Calculations with PBEsol in VASP were used to determine the share of Cd replaced by Zn at which the bulk modulus of CdO (rock salt) reaches 189.14 GPa, within 2.00 GPa. No settings other than 0, 25, 50, 75 and 100 % were considered in the calculations.

The first run, at 75 %, gives 172.96 GPa.
The value is too low. Since one run does not show which way to go, a second run is made at 100 %. It gives 188.03 GPa.
This value lies within the tolerance, so the search was concluded after two runs.